Finding the share of Cl replaced by I that gives BiSCl (Pnma) a chosen formation energy

The aim is to find the share of Cl replaced by I that gives BiSCl (Pnma) a formation energy of -0.6745 eV/atom, to within 0.0070 eV/atom. Runs with PBE+D3(BJ) in Quantum ESPRESSO settle the question. Runs are available only at the following settings: 0, 25, 50, 75 and 100 %.

The search starts at 25 %, which gives -0.7517 eV/atom. That is too low. One run does not show which way to go, so a second run follows at 50 %. It gives -0.7151 eV/atom. Drawing a straight line through the last two results puts the target near 78 %. The closest setting on offer is 75 %, and it gives -0.6779 eV/atom. This is close enough to -0.6745 eV/atom, so no further runs are needed.